### Adjusting the pressure to obtain a target lattice parameter a for Mg (hcp)

To locate the pressure giving a lattice parameter a of 3.13 Å (within 0.01 Å) for Mg (hcp), a series of RPBE calculations was run in SIESTA 5.4.2. The grid of settings comprised 0, 2, 4, 6 and 8 GPa only.

The search began at 0 GPa, where the value was 3.24 Å. The run so far had given a value that was too high. The next setting, 2 GPa, was taken on the side indicated because pressure usually shortens the lattice parameters. It yielded 3.18 Å. A straight line through the last two runs reached the target at about 3.7 GPa. The nearest available setting was 4 GPa, which gave 3.13 Å. The value was within the tolerance, and the search was complete after three runs.